A target mean nearest-neighbour distance among crystals that contain antimony

We want a crystal with a mean nearest-neighbour distance of 2.6741 Å, to within 0.0200 Å, from a list of 11 crystals that contain antimony. The calculations, with PBEsol in VASP, go one candidate at a time.

The mean atomic mass needs no new calculation, since it is known for every candidate. Here it is.

```
candidate    structure  mean atomic mass (u)
Al4InSb2As3        R3m                  69.1
Cr2SbAs         Pmn2_1                  75.2
Pt2Sb2PCl         P2_1                 116.7
V3BiSb            R-3m                  96.7
SrCa2Sb2         P-3m1                  82.3
Al4SbAs3          Amm2                  56.8
Ga2In2Sb3P        P3m1                  95.7
K3SbO4           I-43m                  37.9
LiSbSe2       I4_1/amd                  71.7
Al4BSb2As3        Imm2                  58.7
In2AuSb2          P2/c                 134.0
```

The choice of candidates is guided by what earlier results show for crystals that contain antimony: a higher mean atomic mass usually comes with a larger mean nearest-neighbour distance. The calculation for Ga2In2Sb3P, the first candidate, gives 2.5913 Å. Too low, so we move to a higher mean atomic mass. The choice is V3BiSb, whose mean atomic mass is 96.7 u, and its result is 2.6763 Å. With 2.6763 Å, V3BiSb meets the target of 2.6741 Å. The search took two runs.